## Finding the pressure that gives Si6SnC7 (R3m) a set density

We sought the pressure at which the density of Si6SnC7 (R3m) reached 4.058 g/cm³ to within 0.008 g/cm³, using PBE calculations in VASP 6.6.1. Runs were possible only at 0, 2, 4 and 8 GPa.

Starting at 4 GPa, we obtained 3.981 g/cm³. The value was too low. Since pressure raises the density, the next run used 8 GPa, which gave 4.054 g/cm³. That result lay close enough to the target of 4.058 g/cm³, so no further runs were made.